**Finding the pressure that gives GeSn3O8 (I-42m) a set lattice parameter a**

Task: find the pressure at which the lattice parameter a of GeSn3O8 (I-42m) reaches 4.8885 Å within 0.0040 Å, using r2SCAN calculations in the unnamed plane-wave code. Runs are possible only at 0, 5, 10 and 15 GPa.

Start at 5 GPa, which gives 4.9123 Å. The current value is too high. As pressure usually shortens the lattice parameters, 10 GPa is the setting to try next. It gives 4.8866 Å. The result is close enough to 4.8885 Å, so the search is complete after two runs. Between the runs, an interpolation puts exactly 4.8885 Å at about 9.63 GPa.